This section describes a search among 9 crystals that contain tantalum for a formation energy of -1.093 eV/atom, allowing 0.100 eV/atom. Candidates are calculated one at a time with PBE in VASP.

Earlier calculations provide the mean nearest-neighbour distance of every candidate. These values are collected in the following table.

```
candidate         structure  mean nearest-neighbour distance (Å)
YTaPb2S6               C2/m                                 2.57
TaVGe2                 R-3m                                 2.55
TaCu3SeS3               R3m                                 2.35
ScTaMo2                P2/m                                 2.77
Hf3Ti2Ta3              Pmma                                 2.83
Ba3SrTa2In2O12         I4mm                                 2.19
TaNb2N3               P-62m                                 2.21
Y6TaNbO14              C2/m                                 2.10
TaZn2           cubic Laves                                 2.66
```

For crystals that contain tantalum, earlier results indicate that the formation energy is mostly higher where the mean nearest-neighbour distance is larger. The choice of candidates follows this trend.

For YTaPb2S6, the first candidate, the calculation yields -0.983 eV/atom.

Since the value is too high, we choose TaVGe2, which has a smaller mean nearest-neighbour distance of 2.55 Å. The calculation yields 0.098 eV/atom.

Contrary to the rule of thumb, TaVGe2 takes us further from the target. The mean nearest-neighbour distance evidently does not decide the matter alone, and we continue. To bring the value down, the next candidate is TaCu3SeS3, with a smaller mean nearest-neighbour distance, namely 2.35 Å. Its result is -0.601 eV/atom.

If the value changed linearly with the mean nearest-neighbour distance, the target would lie at about 2.21 Å. Of the candidates still open, TaNb2N3 (2.21 Å) is the closest, and it gives -1.124 eV/atom.

This crystal therefore meets the target of -1.093 eV/atom within the tolerance, and the search ends after four runs.